**A wanted lattice parameter a for AlP (zinc blende): finding the right pressure**

At which pressure does the lattice parameter a of AlP (zinc blende) come to 5.383 Å, within 0.004 Å? This is found out here by a series of calculations with PBEsol, carried out in Quantum ESPRESSO. For this question, the settings at which runs can be carried out are 0, 1.5, 3 and 4.5 GPa, and no others.

The search is started at 0 GPa, where 5.469 Å is obtained.
So far the result is too high. It is known that pressure usually shortens the lattice parameters. Accordingly, 1.5 GPa is tried next, and 5.439 Å is obtained.
A linear estimate from the last two runs puts the target at about 4.3 GPa. Since the nearest setting that can be used is 4.5 GPa, the next run is made there. It gives 5.384 Å.
The result is close enough to the target, 5.383 Å, and no further runs are needed. In total, three runs were made.

The runs are collected in the following table in the order in which they were carried out.

```
pressure (GPa)  a (Å)
0               5.469
1.5             5.439
4.5             5.384
```